# Screening crystals of space group Cm for maximum zone-centre phonon frequency without LO shift

Given 10 crystals of space group Cm, we look for one whose maximum zone-centre phonon frequency without LO shift equals 490.87 cm⁻¹ within 10.00 cm⁻¹, calculating candidates one by one with MACE-MPA-0 in MACE 0.3.16.

The table lists the bulk modulus of every candidate, taken from earlier calculations.

| candidate | bulk modulus (GPa) |
|---|---|
| AlGa3Sb2N2 | 48.0 |
| GdGa3O6 | 124.5 |
| MgGeO3 | 108.4 |
| Ca2Mg4Bi3As | 37.5 |
| HfGe2SnO8 | 152.7 |
| Sc4TiPN4 | 132.6 |
| GeSn3C2 | 90.7 |
| Zr2Hf4C3N3 | 269.1 |
| AlSbP2 | 39.7 |
| MgZnSn2O6 | 42.5 |

For crystals of space group Cm, earlier results indicate that the maximum zone-centre phonon frequency without LO shift is mostly higher where the bulk modulus is higher. The choice of candidates follows this trend. Start with MgGeO3. The result is 765.25 cm⁻¹. The value exceeds the target, so the choice moves to a lower bulk modulus. AlSbP2 (39.7 GPa) gives 380.11 cm⁻¹. The line through the two most recent results reaches the target near a bulk modulus of 59.5 GPa. We take AlGa3Sb2N2 (48.0 GPa) and obtain 451.03 cm⁻¹. The result falls short of the target. We therefore choose GeSn3C2, whose bulk modulus is higher (90.7 GPa), and obtain 498.42 cm⁻¹. This crystal is the one sought, and the search ends.